Among 9 crystals of space group P-3m1, which one has a density of 4.839 g/cm³? The tolerance is 0.400 g/cm³. Candidates are calculated one after another with LDA in VASP 6.6.1. The known mean atomic mass of each candidate is given in the following table.

| candidate | mean atomic mass (u) |
|---|---|
| Ge2As2Te5 | 103.7 |
| Mg3H4Se5 | 39.3 |
| Pd3Ir | 127.9 |
| NaNi2Au2P4 | 73.1 |
| BaPb2Bi2 | 193.9 |
| LaLu2YO6 | 67.4 |
| MgBe2N2 | 14.1 |
| Ta2NbC3 | 81.8 |
| ZnIn2SnO4 | 59.7 |

Earlier results indicate a rule for crystals of space group P-3m1. Those with a higher mean atomic mass mostly show a higher density. The search relies on this rule. We start with LaLu2YO6. The calculation gives 7.582 g/cm³. The result exceeds the target. So we choose Mg3H4Se5, whose mean atomic mass is lower at 39.3 u. Its result is 3.751 g/cm³. From a linear estimate through the last two points, the target lies at a mean atomic mass of about 47.3 u. ZnIn2SnO4, at 59.7 u, comes closest and returns 6.516 g/cm³. The search ends here without a match. The results so far and the search rule place the wanted crystal at a mean atomic mass between 39.3 u and 59.7 u. None of the untried candidates has a mean atomic mass in that range. The closest result was that of Mg3H4Se5, at 3.751 g/cm³.